The aim is to find, among 15 crystals of three elements, one with an effective electron mass of 1.62 mₑ to within 0.05 mₑ. Each candidate is calculated in turn with mBJ in VASP. All crystals entered the calculations in structures previously relaxed with PBE. Earlier calculations already provide the minimum direct gap for every candidate, listed here.

```
candidate,structure,minimum direct gap (eV)
SnSiO4,I4_1md,3.83
Y2InN3,P-3m1,2.80
B3BiO6,C2,5.42
ZnAg2O2,P2_1/c,0.55
Li3NO4,Pnma,8.00
YAgO2,R-3m,3.64
MgZn6O7,Imm2,2.71
RbBiO2,R-3m,2.63
BaSrF4,P4/mmm,9.69
Li3PO4,Pnma,8.57
YIn2N3,Immm,1.49
GaIn3O6,R3,3.19
CsAuF2,R-3m,1.78
ScIn3O6,R3,3.89
HfSi3C4,P3m1,1.58
```

The choice is guided by earlier results for crystals of three elements: where the minimum direct gap is larger, the effective electron mass is mostly larger as well. The first result, for ScIn3O6, is 0.37 mₑ. The value is short of the target, so we pick Li3PO4, whose minimum direct gap is larger at 8.57 eV. The calculation gives 0.69 mₑ. This is too low, so the next candidate has a larger minimum direct gap: BaSrF4, with 9.69 eV. It gives 1.61 mₑ. The result is close enough to 1.62 mₑ, and this crystal completes the search.